# Finding a crystal with the wanted ionisation energy among films that contain antimony

I looked for a crystal among 10 films that contain antimony with an ionisation energy of 5.2 eV, give or take 0.1 eV. Each candidate was calculated in turn with PBE in CP2K. Before these calculations, the structures had been relaxed with PBEsol. Earlier calculations already give the band gap for all candidates. Here they are:

```
candidate	crystal structure	film	band gap (eV)
In3SbAsP(010)	Imm2	4.4 Å	1.013
Al2Ga3Sb4As(100)	Imm2	4.3 Å	0.827
La2BiSb(11-20)	R-3m	4.6 Å	0.680
Al2SbAs(11-20)	P3m1	8.4 Å	1.332
Al2GaInSb4(11-20)	R3m	8.8 Å	0.713
Ga5SbAs2P2(100)	Imm2	4.0 Å	0.853
Al6SbAs3P2(10-10)	P31m	18.1 Å	1.483
InAlSb2(11-20)	R3m	4.5 Å	1.251
ZnSb(010)	Pbca	3.8 Å	0.949
GaIn4SbAs4(11-20)	R3m	6.5 Å	0.317
```

Earlier results for films that contain antimony show that those with a larger band gap mostly have a higher ionisation energy. I used this to guide the choice.

I began with In3SbAsP(010) and got 4.8 eV. That is too low, so next is a crystal with a larger band gap: Al2SbAs(11-20), with 1.332 eV. It gives 5.2 eV. This crystal is the match, and the search is finished after two runs.